Locating the pressure at which NaScO2 (I4_1/amd) attains a given lattice parameter a

The task is to find the pressure that brings the lattice parameter a of NaScO2 (I4_1/amd) to 4.361 Å within 0.002 Å. To this end, calculations were performed with PBEsol in Quantum ESPRESSO. The runs are restricted to 0, 1.5, 3, 4.5 and 6 GPa, and no other settings are available.

The initial run was made at 0 GPa and produced 4.387 Å. It is established that pressure usually shortens the lattice parameters. Given that the value so far is too high, the next setting to examine is 1.5 GPa, and its result is 4.373 Å. A straight line through the last two runs reaches the target at about 2.8 GPa. The nearest available setting is 3 GPa, which gave 4.361 Å. The search is therefore complete, having required three runs in total.